Finding the biaxial strain in the (11-20) plane that gives Hf2CN (R-3m) a chosen volume per atom

We look for the biaxial strain in the (11-20) plane at which the volume per atom of Hf2CN (R-3m) reaches 12.621 Å³ within 0.030 Å³, and answer this with PET-MAD-S 1.6 calculations in UPET. Only the settings 0, +1, +2 and +3 % are open to calculation.

We start at 0 % and obtain 12.088 Å³. So far the result is too low, and stretching a crystal usually gives it more volume. The search therefore continues with +2 % and obtains 12.453 Å³.

Drawing a straight line through the last two results, we expect the target at about +2.9 %. The nearest setting, +3 %, yields 12.635 Å³. This lies within the tolerance of the target, so the search ends.